Aim of this experiment: find the strain along [001] under uniaxial stress that brings the density of V5SiB2 (I4/mcm) to 5.709 g/cm³ (tolerance 0.007 g/cm³). Method: PBEsol, as implemented in VASP 6.6.1. The runs can only be carried out at the following settings: -2, -1, 0, +1 and +2 %.

The starting point is 0 %, with a result of 5.781 g/cm³.

Known from physics: stretching a crystal usually lowers its density. With the current value too high, the search moves to +2 % and obtains 5.712 g/cm³.

With this, the target of 5.709 g/cm³ is met within the tolerance, and the search stops.